The question here concerns TaW3C2N2 (Cm): what strain along [001] under uniaxial stress brings its uniaxial stress to 4.607 GPa, give or take 1.000 GPa? Calculations with PBEsol, carried out in VASP 6.6.1, provide the answer. In answering it, we can draw only on calculations at -1.6, -0.8, +0.8 and +1.6 %, the settings at which runs are possible.

The first run, at -0.8 %, gives -5.334 GPa. The result up to this point is too low. It is known that more stretching needs more tensile stress, so the setting has to be shifted accordingly, and with +1.6 % the calculation gives 9.763 GPa. A straight line through the last two runs reaches the target at about +0.78 %. The nearest available setting is +0.8 %, and there the result is 5.015 GPa. This lies within the tolerance of the target, so the search ends here.